This search looked for the biaxial strain in the (0001) plane that gave WMoSe4 (P-6m2) a minimum direct gap of 1.910 eV, within 0.008 eV. The minimum direct gap was calculated with HSE06@PBE, using GPAW 26.7.0. Before these calculations, all structures had been relaxed with PBE+D3(BJ). Runs were possible only at the settings 0, +0.5, +1 and +1.5 %, so the calculations were limited to these values.

A first run was made at 0 %. It gave 1.968 eV. Since the first run had been at the end of the available settings and its value was too high, the remaining candidates all lay on one side. Running +1 % next gave 1.856 eV. A straight line through the last two runs reached the target at about +0.52 %. The nearest available setting was +0.5 %, which gave 1.911 eV. The result was within the tolerance, and the search ended here after three runs.